Aim: find the share of Si replaced by Sn at which SiO2 (rutile) has a lattice parameter a of 4.6428 Å (tolerance 0.0200 Å). Method: rigid-ion Morse, run in LAMMPS. Only 0, 25, 50, 75 and 100 % can be run, and nothing else is available.

At 0 % the result is 4.2744 Å. A value below the target at the end of the range leaves only one direction open. The run with 50 % comes next and gives 4.5459 Å.

From a linear estimate the target lies at about 68 %. The run at 75 %, as near as is available, gives 4.6534 Å. The run at 75 %, with 4.6534 Å, is close enough to 4.6428 Å. Total: three runs.